This part asks at which pressure the density of KYTi2O6 (P4/mmm) comes to 4.525 g/cm³, with a tolerance of 0.007 g/cm³. To answer this, calculations were run with PBE in VASP. Only a fixed set of settings is available for the runs, namely 0, 1.5, 3 and 6 GPa.

Starting at 0 GPa, the calculated value is 4.492 g/cm³. The current result is too low. From physics it is known that pressure raises the density. Following this, the next run used 1.5 GPa and gave 4.530 g/cm³. This result is close enough to the target of 4.525 g/cm³, and the search stops after two runs. Interpolation between the runs gives about 1.30 GPa as the setting for exactly 4.525 g/cm³.